# The biaxial strain in the (001) plane required for a chosen band gap in LiSbO2 (Pmma)

The band gap of LiSbO2 (Pmma) depends on the biaxial strain in the (001) plane. We seek the setting that gives 1.43 eV, within 0.01 eV, using calculations with PBE in VASP. Only the settings 0, +1, +2 and +3 % may be used for runs. Intermediate values are not accessible.

The first run, at 0 %, gives 1.67 eV. The first run was made at the extreme setting, and the value obtained is too high. Only settings on one side remain, so +2 % is taken next. It gives 1.51 eV. A straight line through the last two runs reaches the target at about +3.0 %. The nearest available setting is +3 %, which gives 1.43 eV. This lies within the tolerance of the target, and the search ends here after three runs.